We run the unnamed code with r2SCAN on SiGe3O8 (C2) and change the strain along [100] under uniaxial stress until the volume per atom lands on 14.72 Å³, within 0.01 Å³. Here the calculations cover 0, +1, +2 and +3 % and no other settings.

We start at +3 % and get 14.81 Å³. Right now we are too high. Here the physics helps: stretching a crystal usually gives it more volume. That points us to +1 %, which gives 14.62 Å³.

A straight line through the last two runs hits the target at about +2.1 %. The nearest setting we can use is +2 %, and it gives 14.71 Å³. That is within the tolerance, so we stop here after three runs.

The table below lists every run from above, in the order we ran them.

| strain (%) | volume per atom (Å³) |
|---|---|
| 3 | 14.81 |
| 1 | 14.62 |
| 2 | 14.71 |